## Finding the pressure that gives TiAl (P4/mmm) the wanted Fermi velocity

Goal: find the pressure at which TiAl (P4/mmm) has a Fermi velocity of 4.36 ×10⁵ m/s, give or take 0.01 ×10⁵ m/s. Method: r2SCAN in the unnamed plane-wave code. Calculations were possible at 0, 5, 10, 15 and 20 GPa, and at no other settings.

Starting at 0 GPa gives 4.15 ×10⁵ m/s.
First run: an extreme setting, and the value is too low. There is nothing further out in that direction, so the search moves the other way. 10 GPa gives 4.28 ×10⁵ m/s.
A linear estimate gives about 16.2 GPa. The closest available setting is 15 GPa, with 4.32 ×10⁵ m/s.
A straight line through the last two runs reaches the target at about 20.0 GPa. The nearest available setting is 20 GPa, which gives 4.36 ×10⁵ m/s.
This one is inside the tolerance, and the search ends with four runs.

For reference, these are all the runs from this search, in the order they were carried out.

| pressure (GPa) | mean Fermi velocity (×10⁵ m/s) |
|---|---|
| 0 | 4.15 |
| 10 | 4.28 |
| 15 | 4.32 |
| 20 | 4.36 |